### The maximum zone-centre phonon frequency without LO shift of crystals that contain magnesium and the choice of a candidate

Which of 12 crystals that contain magnesium has a maximum zone-centre phonon frequency without LO shift of 117 cm⁻¹, within 20 cm⁻¹? The maximum zone-centre phonon frequency without LO shift is calculated with MACE-MPA-0 in MACE 0.3.16, one candidate at a time. Earlier calculations give the bulk modulus of each candidate, listed below.

| candidate | bulk modulus (GPa) |
|---|---|
| MgHfIn2O6 (P-3m1) | 149 |
| LaMgBiSb (P4/nmm) | 47 |
| Ba2Mg (I4/mcm) | 10 |
| Sr2MgPd2 (C2/c) | 39 |
| MgCd2SeS2 (P3m1) | 48 |
| LiMg2Sc3In2 (P-4m2) | 50 |
| Y3MgO (Pm-3m) | 73 |
| MgZn5Se6 (R3) | 54 |
| MgPdF4 (Cmmm) | 91 |
| MgGeO3 (Cm) | 108 |
| MgSc2Si2O8 (P-3c1) | 96 |
| MgZn2CdSe4 (Cm) | 48 |

The choice is guided by earlier results for crystals that contain magnesium: in these, a higher bulk modulus mostly accompanies a higher maximum zone-centre phonon frequency without LO shift.

Starting with MgHfIn2O6, the result is 582 cm⁻¹. Since the result is too high, MgPdF4 is chosen next for its lower bulk modulus of 91 GPa. The result is 483 cm⁻¹. This is too high, so a crystal with a lower bulk modulus is taken next: Sr2MgPd2, whose bulk modulus is 39 GPa. It gives 230 cm⁻¹. The last two results, joined by a straight line, point to a bulk modulus near 16 GPa. The closest remaining candidate, Ba2Mg (10 GPa), gives 129 cm⁻¹. With the target at 117 cm⁻¹, this result is close enough, and the search concludes with this crystal.